A crystal with a specified density of states near the Fermi level from among crystals with the half-Heusler structure

To find a crystal among 15 crystals with the half-Heusler structure with a density of states near the Fermi level of 0.38 states/eV per atom (within 0.02 states/eV per atom), candidates were calculated one after another at the LDA level using GPAW 26.7.0.

For each candidate, the table below gives the volume per atom obtained in earlier calculations.

```json
[
  {"candidate": "InCuAu", "volume per atom (Å³)": 19.0},
  {"candidate": "MgCuSn", "volume per atom (Å³)": 18.7},
  {"candidate": "AlCoCu", "volume per atom (Å³)": 13.2},
  {"candidate": "NiIrSi", "volume per atom (Å³)": 13.5},
  {"candidate": "MgNiAs", "volume per atom (Å³)": 15.1},
  {"candidate": "NbNiSi", "volume per atom (Å³)": 14.4},
  {"candidate": "MgZnSn", "volume per atom (Å³)": 20.5},
  {"candidate": "InAuGe", "volume per atom (Å³)": 21.1},
  {"candidate": "CoSiGe", "volume per atom (Å³)": 13.2},
  {"candidate": "ZnGaAu", "volume per atom (Å³)": 17.7},
  {"candidate": "MgAgSn", "volume per atom (Å³)": 21.5},
  {"candidate": "TaNiSi", "volume per atom (Å³)": 14.4},
  {"candidate": "AlGaAu", "volume per atom (Å³)": 17.8},
  {"candidate": "VNiSi", "volume per atom (Å³)": 12.9},
  {"candidate": "MgNiSb", "volume per atom (Å³)": 17.4}
]
```

Since earlier results for crystals with the half-Heusler structure show that a larger volume per atom mostly goes with a lower density of states near the Fermi level, the candidates are chosen with this in mind.

Calculated first, VNiSi has a density of states near the Fermi level of 1.37 states/eV per atom. Being too high, this led us to a candidate with a larger volume per atom, namely MgAgSn (21.5 Å³), for which the calculation gives 0.34 states/eV per atom. On a linear estimate, the target should be met at a volume per atom near 21.2 Å³. InAuGe, with a volume per atom of 21.1 Å³, is the nearest of the remaining crystals and gives 0.35 states/eV per atom. Being too low, this led us to a candidate with a smaller volume per atom, namely MgZnSn (20.5 Å³), for which the calculation gives 0.23 states/eV per atom. The value for MgZnSn departs further from the target, against the expected trend, so the volume per atom is evidently not the only factor. With the result below the target, we turned to InCuAu, whose volume per atom of 19.0 Å³ is smaller, and found 0.38 states/eV per atom. The search therefore ends with this crystal, which is the one that was sought.